Using the unnamed code at the PBEsol level, we search for the thickness of a film with (100) faces at which the density of states near the Fermi level of Ca2CuO3 (Immm) equals 0.329 states/eV per atom within 0.006 states/eV per atom. Calculations could be carried out only at 4.8, 6.5, 8.1 and 9.7 Å.

At 8.1 Å, the first result is 0.235 states/eV per atom. The first value is below the target, and a single point cannot show the trend. A run at 6.5 Å therefore follows, giving 0.252 states/eV per atom. Moving further in the same direction, a run at 4.8 Å is performed, giving 0.326 states/eV per atom. The value thus meets the target of 0.329 states/eV per atom within the stated tolerance, and the search ends here after three runs.